In this exercise we ask at which biaxial strain in the (001) plane the in-plane stress of ScInN2 (P-4m2) reaches 1.246 GPa, within 0.100 GPa. We answer it with PBEsol calculations in VASP. The available settings are limited to -1, -0.5, +0.5 and +1 %.

At −1 %, the first calculation gives −1.347 GPa. The current value is too low, and more stretching needs more tensile stress. Both together point to −0.5 % as the next setting. Running it gives −0.656 GPa. Drawing a straight line through the last two points, we expect the target near +0.88 %. We run the closest setting, +1 %, and get 1.203 GPa. That is within the tolerance of the target, so no further runs are needed.